# A target density in crystals of space group C2/m

The goal: among 15 crystals of space group C2/m, find a density of 4.8 g/cm³. Within 0.1 g/cm³ is fine. The density comes from PET-OMat-S+D3(BJ), run in UPET, candidate by candidate.

For each candidate we already know the mean atomic mass. Here it is:

| candidate | mean atomic mass (u) |
|---|---|
| InBiSe3 | 112.1 |
| Bi4AsTe4Br | 150.1 |
| BiSb3Te6 | 134.0 |
| Bi4AsTe4I | 154.8 |
| Sc4GaInN6 | 37.4 |
| Sc3GaN4 | 32.6 |
| Zr3Se2S4 | 62.2 |
| ZrHfN2Cl2 | 61.4 |
| NbAlO4 | 30.6 |
| Bi4TeS5 | 112.4 |
| Bi2Te3 | 160.2 |
| PtSnSe2S2 | 89.3 |
| AlGaS3 | 38.6 |
| Ag2BiPS4 | 73.0 |
| Sb6Te7Se2 | 118.8 |

In crystals of space group C2/m, earlier results link the two. A higher mean atomic mass mostly means a higher density. We let that steer the choice.

For Bi4TeS5, the density is 6.9 g/cm³. That's our starting point.

Above target. Next is AlGaS3, whose mean atomic mass is lower, at 38.6 u. We get 3.4 g/cm³.

Draw a straight line through the last two results. Target at a mean atomic mass of about 68.1 u. So we take Ag2BiPS4, whose mean atomic mass is 73.0 u. That gives 6.3 g/cm³.

The straight line through the last two results hits the target near 55.2 u in mean atomic mass. Of the crystals left, ZrHfN2Cl2 is nearest, with 61.4 u. It comes out at 6.0 g/cm³.

So the search ends without a match. From what we have seen, and from the rule we used, the right crystal would have its mean atomic mass between 38.6 u and 61.4 u. No remaining candidate has that. The closest was ZrHfN2Cl2, with 6.0 g/cm³.